At what thickness of a film with (010) faces does WMoSi4 (Cmmm) reach a surface energy of 2.723 J/m², within 0.002 J/m²? I addressed this with a series of PBEsol calculations in VASP 6.6.1. Calculations can be carried out only at the following settings: 3.9, 7.8, 11.7 and 15.6 Å.

I started the search at 3.9 Å, which gave 2.638 J/m². My first run, at an end of the range of settings, fell short of the target. With every remaining setting on one side of it, I continued with 11.7 Å and obtained 2.723 J/m². This is close enough to 2.723 J/m² to fall within the tolerance, so no further runs were needed.